### Determination of the pressure yielding a specified lattice parameter a for Al2Ge2Te5 (P-3m1)

Calculations with rev-vdW-DF2 in Quantum ESPRESSO 7.5 were used to find the pressure at which Al2Ge2Te5 (P-3m1) attains a lattice parameter a of 4.06 Å, within 0.01 Å. No settings other than 0, 1, 2 and 4 GPa can be used in the calculations.

A first run was made at 4 GPa and gave 4.01 Å. Because pressure usually shortens the lattice parameters, a value that is too low indicates on which side the next setting should lie. Accordingly, 2 GPa was tried, with a result of 4.05 Å. The value agrees with the target of 4.06 Å within the tolerance, and the search was therefore stopped after two runs.